At what strain along [0001] under uniaxial stress does the band gap of AlInCu2O4 (P-3m1) come to 0.62 eV within 0.01 eV? I determined this with PBE+D3(BJ) calculations in Quantum ESPRESSO. I used structures relaxed with PBE as input for these calculations. The available runs cover -1.5, -1, -0.5 and 0 % and nothing in between.

My first calculation is at 0 %. It gives 0.58 eV.

My first run used a setting at one end of the available range, and the value came out too low. That left only the settings on one side. I ran -0.5 % next, and it gave 0.62 eV.

That is close enough, so no further runs were needed.